**Search among crystals of three elements for a set formation energy**

Which of 11 crystals of three elements has a formation energy of -1.438 eV/atom, to within 0.040 eV/atom? Each candidate is calculated in turn with HSE06 in the unnamed code. The candidates are listed below with their mean atomic mass, which is already known.

| candidate | structure | mean atomic mass (u) |
|---|---|---|
| ScTiO3 | Pmn2_1 | 28.2 |
| LiAlSe2 | I-42d | 48.0 |
| ZrCuGe2 | P4/nmm | 75.0 |
| TaMoAs4 | P2/m | 96.1 |
| PbSeS | P4/mbm | 106.1 |
| Pt4Si5Ge3 | P-43m | 94.9 |
| Ti4C3O | R-3m | 30.4 |
| HgCdTe2 | P3m1 | 142.1 |
| Ba3GaO | Pm-3m | 99.5 |
| Al3Rh2Ru | P4/mmm | 64.6 |
| Ga6As5N | P31m | 67.2 |

The choice is guided by earlier results for crystals of three elements: in these, the formation energy is mostly higher where the mean atomic mass is higher.

The first candidate is ScTiO3, with a formation energy of -3.262 eV/atom. Too low, so Ba3GaO is chosen next for its higher mean atomic mass of 99.5 u. Its result is -1.167 eV/atom. The last two results, joined by a straight line, reach the target at a mean atomic mass of approximately 90.3 u. The next candidate is therefore Pt4Si5Ge3 (94.9 u), giving -0.429 eV/atom. The result for Pt4Si5Ge3 moved away from the target, against the rule of thumb, so the mean atomic mass is not all that counts. As the result is too high, the search moves to a lower mean atomic mass, choosing LiAlSe2 (48.0 u). This gives -1.240 eV/atom. A linear estimate from the last two results points to a mean atomic mass of roughly 36.5 u. The closest remaining candidate is Ti4C3O, at 30.4 u, which gives -1.461 eV/atom. With this result the crystal sought has been found, and the search ends.